At which biaxial strain in the (001) plane does the volume per atom of Si2GeO6 (C222) reach 15.03 Å³, within 0.03 Å³? Calculations with rigid-ion Morse in LAMMPS answer this. Calculations are available only at the following settings: -2.4, -1.2, 0, +1.2 and +2.4 %.

At 0 %, the result is 14.89 Å³.

The value so far is too low. Since stretching a crystal usually gives it more volume, the next run moves to +1.2 %, which gives 15.02 Å³.

With this value inside the tolerance, no further runs are needed.